Control of the band gap of PbO (single layer) by biaxial strain in its plane

The aim was to find the biaxial strain in its plane that brings the band gap of PbO (single layer) to 3.0 eV, within 0.1 eV. The calculations used LDA in ABINIT. The calculations are limited to -2, -1, 0, +1 and +2 %.

A first calculation at 0 % yielded 2.6 eV.

Since one run alone gives no direction and the value was too low, a second run followed at −1 %. It yielded 2.8 eV.

A straight line through the last two runs reaches the target at about −2.0 %. The nearest available setting is −2 %, which gave 3.0 eV.

This meets the tolerance. In total, the search required three runs.